### Search among crystals of three elements for a target net spin moment per atom

Which of 12 crystals of three elements has a net spin moment per atom of 0.18 μB within 0.04 μB? Candidates are calculated one after the other with PBE in VASP. Values of mean nearest-neighbour distance for each candidate, from earlier calculations, are listed below.

```
candidate          mean nearest-neighbour distance (Å)
TiAl2Ni (Heusler)                                2.641
MgMnO2 (R-3m)                                    2.163
TaRuO4 (Cmmm)                                    2.011
SrMnS3 (P6_3mc)                                  2.523
Na4RhO4 (I4/m)                                   2.092
FeNi2Pt (P4mm)                                   2.539
Al2Ga2Fe7 (P-6m2)                                2.404
FeNiO3 (R-3)                                     1.891
MnIn4Au (I422)                                   2.891
Co4Cu7Si (P-43m)                                 2.346
NbCr2C3 (P-3m1)                                  2.101
MnZn4S5 (P3m1)                                   2.367
```

Earlier results show that net spin moments per atom of crystals of three elements mostly rise with their mean nearest-neighbour distances. The choice of candidates follows this. The search starts with FeNi2Pt, which gives 1.08 μB. Too high. Moving to a smaller mean nearest-neighbour distance, the next run is FeNiO3 (mean nearest-neighbour distance 1.891 Å), with a result of 0.00 μB. A straight line through the last two results puts the target at a mean nearest-neighbour distance of about 1.999 Å. Of the remaining candidates, TaRuO4 comes nearest (2.011 Å), and it gives 0.16 μB. The result matches the target, which identifies this crystal as the one sought and ends the search.